**Finding the biaxial strain in the (0001) plane that gives ScAlO3 (R32) a target volume per atom**

At which biaxial strain in the (0001) plane does the volume per atom of ScAlO3 (R32) come to 10.611 Å³, within 0.030 Å³? We answer this with PBE calculations in VASP 6.6.1. Runs are available at -2, -1, 0, +1 and +2 % and at no other setting.

At 0 %, the first calculation yields 10.339 Å³. It is known that stretching a crystal usually gives it more volume. As the present result is too low, the search continues with +2 % and finds 10.598 Å³. The result lies within the tolerance, which ends the search after two runs.